Using UPET 0.3.1 with PET-MAD-S 1.6, the shear modulus was computed candidate by candidate to find which of 11 crystals that contain bismuth comes to 22.1 GPa within 1.0 GPa.

Each candidate's mean nearest-neighbour distance has been obtained in earlier calculations. The values are summarised in the following table.

```
candidate,structure,mean nearest-neighbour distance (Å)
Cd2Bi2O7,C2/m,2.05
Pt2BiN3,P2_1,1.80
AgBiF4,Pmn2_1,2.34
Cs2AgBiI5Br,I4mm,3.18
BiSbO4,Cmmm,2.05
Cs2AgBiSb2,P-4m2,3.32
Rb2LiBiCl6,P4/mmm,2.80
Cs3KAg2BiSb,Pm,3.27
LiIn2BiSe2,I-4m2,2.65
AuPdSn6Bi2,P2,2.85
Rb2NaBiF6,P4/mmm,2.36
```

Since, for crystals that contain bismuth, a larger mean nearest-neighbour distance has mostly been found together with a lower shear modulus, this trend served as a guide for the choice.

1. First in line is AuPdSn6Bi2, yielding 15.5 GPa.
2. Below target. Next is LiIn2BiSe2, chosen for its smaller mean nearest-neighbour distance (2.65 Å), with the result 16.3 GPa.
3. Since the value is below the target, the next choice is AgBiF4, whose mean nearest-neighbour distance is smaller at 2.34 Å. The result is 18.1 GPa.
4. Since the value falls short, a candidate with a smaller mean nearest-neighbour distance comes next. That is Cd2Bi2O7 (2.05 Å), which gives 22.4 GPa.

This crystal is therefore the one sought, and the search ends here.